The question is which biaxial strain in the (100) plane brings the maximum atomic spin moment of VPtTe4 (P2/m) to 1.645 μB, within 0.009 μB. Calculations with LDA in SIESTA 5.4.2 answer it. These calculations start from structures relaxed with PBE+D3(BJ). Runs are possible only at -3, -1.5, 0, +1.5 and +3 %.

The search starts at 0 %. The result is 1.596 μB. The value falls short of the target. One run cannot show which way to go. A second run at +1.5 % gives 1.642 μB. This meets the target of 1.645 μB within the tolerance. The search stops after two runs.